Search among crystals of space group C2/m for a given band gap

The question is which of 9 crystals of space group C2/m reaches a band gap of 3.012 eV, with a tolerance of 0.070 eV. Candidates are calculated individually with PBEsol in SIESTA 5.4.2. All structures had previously been relaxed with r2SCAN. For each candidate, the mean atomic mass is available in advance:

| candidate | mean atomic mass (u) |
|---|---|
| YIn4N5 | 61.8 |
| Mg5Zn2O7 | 26.0 |
| GeSn | 95.7 |
| TaAsP | 95.6 |
| YGa4N5 | 43.8 |
| Sc4In3N7 | 44.5 |
| YAl4N5 | 26.7 |
| YCu3Au2O6 | 64.1 |
| Hf3Nb2N5 | 79.1 |

The candidates are crystals of space group C2/m. For such crystals of space group C2/m, earlier results link a higher mean atomic mass with a smaller band gap in most cases. The choice relies on this link. The search starts with Sc4In3N7, which gives 0.852 eV. Below target. Next is YAl4N5, chosen for its lower mean atomic mass (26.7 u), with the result 1.698 eV. To bring the value up, Mg5Zn2O7 is calculated next, with a lower mean atomic mass of 26.0 u. It yields 3.037 eV. This crystal meets the target, which ends the search.